Using the unnamed code with r2SCAN, we determined which strain along [0001] under uniaxial stress brings the volume per atom of LiAgCl2 (R-3m) to 19.111 Å³, allowing a deviation of 0.005 Å³. Runs are available at -3, -2, -1 and 0 % and at no other settings.

A calculation at -2 % gives a value of 19.146 Å³.

Given that stretching a crystal usually gives it more volume, and that the value found so far is too high, the search continues at -3 %. The result there is 19.112 Å³.

With the target of 19.111 Å³ now matched within the tolerance, the search ends after two runs.